At which strain along [1-100] under uniaxial stress does the mean nearest-neighbour distance of WMoTe3S (P3m1) reach 2.6523 Å, within 0.0020 Å? Calculations with rVV10 in the unnamed code are used to answer this question. Within this study, a crystal can be computed at -2, -1, 0, +1 and +2 % only.

The search begins at 0 %, where the result is 2.6640 Å.

It is well established that stretching a crystal usually moves its atoms apart. As the current result was too high, the setting -1 % was the sensible next choice, and it returned 2.6562 Å.

Direction correct, distance too short: the next run goes on to -2 % and gives 2.6486 Å.

Between the neighbouring settings -2 % and -1 %, the results straddle 2.6523 Å, and neither is close enough to count as a success. Of the two, -2 % comes nearer, giving 2.6486 Å. A linear estimate places the target at roughly -1.5 %.